Out of 9 crystals of space group Fm-3m, which one comes to an elastic constant C12 of 74 GPa, within 4 GPa? We check the candidates one after another with PBEsol in VASP 6.6.1.

The table below collects the volume per atom of each candidate, taken from earlier calculations.

```
candidate,volume per atom (Å³)
SrMgTi2O6,11.423
Ca2HfGeO6,11.782
LaH3,10.381
Cs2TeBr6,35.661
K3Bi,39.088
Ba2YNbO6,14.940
Mg2Sc6O,20.303
LaScAl2O6,10.123
Ba2NiWO6,12.847
```

Past results for crystals of space group Fm-3m point the way, since a larger volume per atom in these crystals has mostly come with a lower elastic constant C12.

SrMgTi2O6 goes first, and its elastic constant C12 comes out at 107 GPa.

The result is above the target, so we turn to a crystal with a larger volume per atom, namely Mg2Sc6O (20.303 Å³), which gives 48 GPa.

The linear estimate from the last two results is a volume per atom of about 16.390 Å³. That makes Ba2YNbO6, with 14.940 Å³, the nearest remaining match, and it gives 73 GPa.

With this result, the search is over: this is the crystal we wanted, found after three runs.